# A target density among crystals that contain silver

So here's the problem: of 13 crystals that contain silver, which one has a density of 13.72 g/cm³, to within 0.30 g/cm³? We'll compute the density one candidate at a time, with EAM in LAMMPS. The mean atomic mass of every candidate is known in advance, so here it is.

| candidate | mean atomic mass (u) |
|---|---|
| Cu2Ag3 (P4/nmm) | 90.14 |
| Al5Ag3 (P4/mmm) | 57.31 |
| Fe6AgPt (P4/mmm) | 79.75 |
| Al7Ag (R-3m) | 37.09 |
| NiCu2Ag (R3m) | 73.41 |
| AlCuAg2 (P3m1) | 76.57 |
| CoAg (NiAs type) | 83.40 |
| CuAg (Pmmn) | 85.71 |
| Co5AgPd (P2_1/m) | 72.71 |
| AlCu3Ag (R3m) | 65.10 |
| Cu2AgPt (Pmm2) | 107.51 |
| Co6NiAg (P-6m2) | 65.02 |
| Ag2Au (C2/c) | 137.57 |

So for crystals that contain silver, the earlier results suggest a rule: when the mean atomic mass is higher, the density is mostly higher too. We use that to pick candidates.

So we try NiCu2Ag first, and the density is 9.13 g/cm³. Too low. We go to a higher mean atomic mass and take Ag2Au, whose mean atomic mass is 137.57 u. That gives 13.61 g/cm³. This result falls within the tolerance, which makes this crystal the one being looked for.